This search looks for the pressure at which the minimum direct gap of AlInP2 (R3m) comes to 1.613 eV, within 0.007 eV. Each run uses PBEsol in VASP 6.6.1. Only the values 0, 0.5, 1 and 2 GPa can be sampled in the calculations.

A first run at 0 GPa yields 1.542 eV. Run one used the outermost setting, and the value came out too low. The remaining settings are all on one side. The search moved to 0.5 GPa. This run gave 1.580 eV. From a straight line through the last two points, the target lies at about 0.93 GPa. The run at 1 GPa gives 1.617 eV. This is within the tolerance of the target. The search ends here.